A crystal with a chosen effective hole mass among crystals of space group C2

The task is to find, among 12 crystals of space group C2, a crystal whose effective hole mass is 0.9 mₑ within 0.1 mₑ. Calculations with PBEsol in VASP 6.6.1 treat one candidate after another. The geometries come from an earlier relaxation with PBE. Earlier calculations give the band gap of each candidate:

```
candidate     band gap (eV)
Si3Ge2O10              4.39
YSc4InN6               0.67
Zr3Hf3Ti2O16           3.29
GaInTeSe               0.36
Zr3SiGe2N8             1.51
Y2Sc3AlN6              0.42
YScTa2O8               3.75
YSc4GaN6               0.43
GeC2O6                 4.01
B3BiO6                 3.87
LuYTa2O8               4.04
Zr3Si3N8               1.57
```

Within crystals of space group C2, earlier results link a larger band gap to a larger effective hole mass in most cases. This points the search to the next candidate.

Starting with Y2Sc3AlN6, we obtain an effective hole mass of 0.7 mₑ. Too low. The next candidate should have a larger band gap, so we take YSc4InN6 (0.67 eV). Its result is 0.4 mₑ. For YSc4InN6 the value went the wrong way, although the rule of thumb suggested otherwise. The band gap alone does not decide the outcome. Since the value falls short of the target, Zr3Si3N8 follows, with a larger band gap of 1.57 eV. It yields 1.4 mₑ. Based on a straight line through the last two values, the target lies at a band gap of approximately 1.12 eV. The closest candidate not yet calculated is Zr3SiGe2N8, at 1.51 eV, and its result is 0.8 mₑ. With a value this close to the target of 0.9 mₑ, this crystal is the answer, found after four runs.